### Finding the share of N replaced by C that gives TaWN2 (Pmm2) a chosen volume per atom

Which share of N replaced by C gives TaWN2 (Pmm2) a volume per atom of 10.45 Å³, to within 0.02 Å³? WC runs in SIESTA 5.4.2 settle this. Runs are possible only at the following settings: 0, 25, 50, 75 and 100 %.

The first run, at 50 %, gives 10.60 Å³. This is too high, and one run does not show which way to go. A second run at 75 % gives 10.71 Å³. A linear estimate from the last two runs gives about 16 %. The next run uses the nearest setting, 25 %, and gives 10.50 Å³. Right direction, too short a step. Going further, to 0 %, gives 10.44 Å³. That is within the tolerance. The search stops here, after four runs.